Which of 11 crystals of space group Pmm2 that contain tellurium has a formation energy of −0.184 eV/atom, within 0.020 eV/atom? The formation energy is calculated for one candidate at a time with rVV10 in VASP. The following table gives the known mean atomic mass of every candidate.

```
candidate   mean atomic mass (u)
KSbTeS                     80.13
Cd4Te2SeS                 101.98
WMo3Te8                   124.37
TiWMo2Te8                 120.37
TlSbTeS                   121.45
PtMo3Te8                  125.31
TiNbMo2Te8                112.79
TiPtMo2Te8                121.30
NaSbTeS                    76.10
WTe3O12                    47.41
TiReMo2Te8                120.56
```

The choice follows a trend seen in earlier results for crystals of space group Pmm2 that contain tellurium: where the mean atomic mass is higher, the formation energy is mostly higher.

Starting with TlSbTeS gives a formation energy of −0.154 eV/atom. This is too high, so the next candidate has a lower mean atomic mass: TiWMo2Te8, with 120.37 u. It gives −0.184 eV/atom. It matches the target of −0.184 eV/atom. Search complete after two runs.